At what biaxial strain in the (001) plane is the band gap of ZrTiO4 (I-4m2) equal to 2.095 eV, within 0.010 eV? We settle this with PBE calculations in SIESTA. Only the settings -1, 0, +1 and +2 % can actually be computed here.

A first run at 0 % comes out at 2.170 eV. That is too high, and one run cannot tell us which way to go, so we try +1 % next. It gives 2.094 eV. This is within the tolerance, and no further runs are needed.